Which biaxial strain in the (001) plane gives TiB (Pnma) a volume per atom of 10.67 Å³? We accept any result within 0.03 Å³. To find out, we run PBEsol calculations in GPAW 26.7.0. Keep in mind that only a few settings are available. They are -1.6, -0.8, 0, +0.8 and +1.6 %.

At 0 %, the first calculation yields 10.41 Å³. The current value is too low. Here the physics helps, since stretching a crystal usually gives it more volume. The next setting is therefore +1.6 %. It gives 10.68 Å³. We have hit the target within the tolerance. The search is over. If we interpolate between the runs, we can go one step further. Exactly 10.67 Å³ would be reached near +1.541 %.